Question: which biaxial strain in the (11-20) plane gives Mn3Pt2W3 (P-6m2) a density of 16.17 g/cm³, within 0.05 g/cm³? It is answered by runs with PBEsol in VASP 6.6.1. Only the following settings are available: -3, -1.5, 0, +1.5 and +3 %.

The first run, at 0 %, gives 16.74 g/cm³. The value so far is too high. Since stretching a crystal usually lowers its density, the next setting is +3 %, which gives 16.15 g/cm³. The search therefore ends here, after two runs, with a result close enough to 16.17 g/cm³.